Looking for the right elastic constant C13 among crystals that contain strontium

Here the goal is an elastic constant C13 of 24.77 GPa, to within 0.50 GPa, and the candidates are 8 crystals that contain strontium. Using GAM in VASP, we calculate them one at a time.

From previous calculations, the candidates have these values of mean nearest-neighbour distance:

```
candidate	mean nearest-neighbour distance (Å)
SrCa2SbN (P4/mmm)	2.715
Sr2Au2AsP (P-6m2)	2.850
SrCa2AsN (P4/mmm)	2.659
SrCa2Te3 (P-3m1)	3.288
SrCa2Se3 (P-3m1)	3.060
SrCa2S3 (P-3m1)	2.913
SrB2C2 (I4/mcm)	1.820
SrIrAs (P6_3/mmc)	2.753
```

Among crystals that contain strontium, a larger mean nearest-neighbour distance has mostly gone together with a higher elastic constant C13 in earlier results. That helps decide which candidate to try. First up is SrCa2SbN, and its elastic constant C13 is 18.57 GPa. Since the value falls short, we look for a larger mean nearest-neighbour distance and choose SrCa2Se3, with 3.060 Å. Its result is 24.43 GPa. So this is the crystal we set out to find, and it took two runs to get there.